Finding the pressure that gives HfC (zinc blende) a chosen density

Using rev-vdW-DF2 in CP2K, we look for the pressure that brings the density of HfC (zinc blende) to 10.703 g/cm³, within 0.030 g/cm³. We can run calculations at 0, 4, 8 and 12 GPa and at no other settings.

We start at 8 GPa, which gives 10.498 g/cm³. The value so far is too low. Since pressure raises the density, the next run moves to 12 GPa, which gives 10.716 g/cm³.

This meets the target of 10.703 g/cm³ within the tolerance, so no further runs are needed. By interpolation between the runs, exactly 10.703 g/cm³ would fall at about 11.76 GPa.